Searching crystals that contain barium for a target band gap

Which of 13 crystals that contain barium reaches a band gap of 2.936 eV, within 0.200 eV? We answer this with SCAN in GPAW 26.7.0, calculating one candidate at a time. The crystal structures come from an earlier relaxation with r2SCAN.

Below, we list the mean atomic mass that is already known for each candidate.

| candidate | mean atomic mass (u) |
|---|---|
| BaSnO3 (cubic perovskite) | 61 |
| BaBe2Sb2 (I4/mmm) | 80 |
| BaZr2SnO6 (I-42m) | 53 |
| BaAlSi (P-6m2) | 64 |
| BaCdAsF (P4/nmm) | 86 |
| BaCaCoWO6 (F-43m) | 52 |
| BaZnAsF (P4/nmm) | 74 |
| BaHgAsF (P4/nmm) | 108 |
| BaMgAsF (P4/nmm) | 64 |
| BaCaZr2O6 (I-42m) | 46 |
| BaAl2SnO6 (P4/mmm) | 41 |
| BaTiF6 (R-3m) | 37 |
| BaSiF6 (R-3m) | 35 |

For crystals that contain barium, earlier results link a higher mean atomic mass to a smaller band gap in most cases, and the choice of the next candidate follows this trend.

The first candidate is BaHgAsF, with a band gap of 0.000 eV. Since the value is too low, we move to a lower mean atomic mass and calculate BaCdAsF (86 u), which yields 1.229 eV. The last two results, joined by a straight line, point to a mean atomic mass of about 55 u. Of the candidates left, BaZr2SnO6 lies closest with 53 u. It gives 3.018 eV. This crystal reaches the target of 2.936 eV within the tolerance, and the search stops.